At which share of Cd replaced by Hg does YCd (CsCl type) reach a Grüneisen parameter of 1.64, within 0.02? We answer that by running PBEsol calculations in VASP. Keep in mind that the choices are 0, 25, 50, 75 and 100 %. We can't do a run at any other setting.

We start at 25 % and get 1.54.

That's too low, and from one run we can't tell which way to go, so we try 50 %. It gives 1.64. This is close enough to 1.64, within the tolerance, so the search is done after two runs.